# Biaxial strain in the (001) plane needed for a chosen minimum direct gap in SeC2S2N2 (Pnma)

Which biaxial strain in the (001) plane brings the minimum direct gap of SeC2S2N2 (Pnma) to 3.456 eV? We accept results within 0.009 eV. Each run is done with VASP 6.6.1 at the HSE06+D3(BJ) level. Structure relaxation was done separately, with r2SCAN+D3(BJ). Runs are only possible at 0, +1.2, +2.4 and +3.6 %.

At 0 %, the first calculation gives 3.510 eV. Run one sat at the edge of the available settings. The value it gave was too high. So the search can only move one way from here. Next up is +1.2 %, which gives 3.478 eV. A straight line through the last two runs reaches the target at about +2.0 %. The nearest available setting is +2.4 %, which gives 3.435 eV. +1.2 % and +2.4 % are neighbours among the available settings. Their results bracket the target of 3.456 eV. Neither result is close enough. The better of the two is +2.4 %, which gives 3.435 eV. On a straight line between them, the target would sit at about +1.8 %.